### Finding the biaxial strain in the (001) plane at which Ge2SiN4 (P2_1/m) reaches a wanted volume per atom

For Ge2SiN4 (P2_1/m), we ask which biaxial strain in the (001) plane gives a volume per atom of 11.796 Å³, with a tolerance of 0.020 Å³, and answer it with PBEsol runs in VASP 6.6.1. Runs can be performed at -1.5, -0.75, 0, +0.75 and +1.5 %, but not at any intermediate setting.

We start at 0 %, which gives 11.701 Å³.

The result so far is too low. Since stretching a crystal usually gives it more volume, we move to +1.5 %, which gives 11.915 Å³.

A linear estimate from the last two results points to about +0.67 %, so we run at +0.75 % and obtain 11.808 Å³.

This matches the target of 11.796 Å³ within the tolerance, so the search ends.